Calculations with PBEsol in VASP are used to find the strain along [001] under uniaxial stress at which the transverse strain of BaSrHf2O6 (P4/mmm) comes to −0.215 %, within 0.040 %. Calculations can be carried out only at the following settings: -2.4, -1.2, +1.2 and +2.4 %.

A first run was made at −2.4 %, giving 0.454 %.
Because a crystal that is stretched in one direction usually shrinks across it, a value that is too high indicates on which side the next setting should lie. The run is therefore made with −1.2 %. It gives 0.223 %.
A linear estimate from the last two runs places the target near +1.1 %. The closest available setting is +1.2 %, where −0.214 % was obtained.
The tolerance is met, so the search is ended here.